**Searching among bismuth-doped crystals that contain silicon for a target substitution energy**

We screen 13 bismuth-doped crystals that contain silicon for a substitution energy of 1.90 eV, allowing 0.10 eV, with sequential SevenNet-0 calculations in SevenNet 0.13.0.

Earlier calculations give the following values of distance to the site's neighbours for the candidates.

```
candidate   crystal structure                      defect  mean distance to neighbours (Å)
UOs2Si2                I4/mmm  Bi-doped, cell of 40 atoms                             2.71
Si6Ge7Sn                   R3  Bi-doped, cell of 42 atoms                             2.71
SiGe3O8                  C2/m  Bi-doped, cell of 36 atoms                             2.13
ZrHfSi2O8               I-4m2  Bi-doped, cell of 48 atoms                             2.35
CoSi2                fluorite  Bi-doped, cell of 24 atoms                             2.47
Si2Sn                   I-4m2  Bi-doped, cell of 30 atoms                             2.68
Si3Ge2SnC2               P3m1  Bi-doped, cell of 32 atoms                             2.50
HfNi2Si2               I4/mmm  Bi-doped, cell of 25 atoms                             2.56
Si5GeC4                    Cm  Bi-doped, cell of 30 atoms                             2.27
Si3Sn                    P3m1  Bi-doped, cell of 36 atoms                             2.67
Si5Ge4C                   R3m  Bi-doped, cell of 30 atoms                             2.70
NiSi2                fluorite  Bi-doped, cell of 24 atoms                             2.48
Mg2Si            antifluorite  Bi-doped, cell of 48 atoms                             2.99
```

The choice of candidates follows a trend seen in earlier results for bismuth-doped crystals that contain silicon. In these, a larger distance to the site's neighbours usually comes with a lower substitution energy.

Our first calculation, for Bi-doped CoSi2, gives 2.41 eV. The value exceeds the target. We therefore choose Bi-doped Si3Ge2SnC2, whose distance to the site's neighbours is larger at 2.50 Å, and obtain 0.70 eV. To bring the value up, we move to Bi-doped NiSi2, which has a smaller distance to the site's neighbours (2.48 Å). Its result is 1.90 eV. This crystal is therefore the one we look for, and the search ends.